At which biaxial strain in the (10-10) plane does the density of AlGa5N6 (P3m1) reach 5.590 g/cm³, within 0.010 g/cm³? We answer this with PBE calculations in the unnamed code. The search is limited to -3.6, -2.4, -1.2 and 0 %. Runs at other settings are not possible.

We start at -2.4 %. The result is 5.683 g/cm³.

Because stretching a crystal usually lowers its density, a result that is too high calls for a move toward -1.2 %. That run gives 5.589 g/cm³.

The value is close enough. The search ends after two runs.

Exactly 5.590 g/cm³ would need about -1.21 %, by interpolation between runs.